# Searching crystals that contain tungsten for a given density

We are looking among 11 crystals that contain tungsten for one with a density of 16.84 g/cm³, give or take 0.20 g/cm³. Each candidate is calculated separately with AM05 in VASP 6.6.1. The mean atomic mass of each candidate is already known and listed here.

```
candidate  structure  mean atomic mass (u)
RhIrW2          Pmma                165.70
NbW2Mo          P2/m                139.13
TiWC2           R-3m                 63.93
HfWN2          P-3m1                 97.59
WN                Cm                 98.92
TaRe2WP4        Amm2                107.64
NbW3           Fm-3m                161.11
Nb3W           Fm-3m                115.64
WO3        ReO3 type                 57.96
TiRu2W        P4/mmm                108.46
W2Ge          I4/mcm                146.77
```

For crystals that contain tungsten, earlier results point to a pattern: when the mean atomic mass is higher, the density is mostly higher as well. We choose candidates with that in mind.

First up is HfWN2, which gives 15.29 g/cm³.

Too low. We move to a higher mean atomic mass and take Nb3W, with 115.64 u, which gives 11.40 g/cm³.

The result for Nb3W moved away from the target, against the rule of thumb, so mean atomic mass is not all that counts. We continue. Since that is too low, we choose NbW3, with a higher mean atomic mass of 161.11 u, and obtain 16.74 g/cm³.

That is close enough to 16.84 g/cm³. This crystal is the answer, and the search took three runs.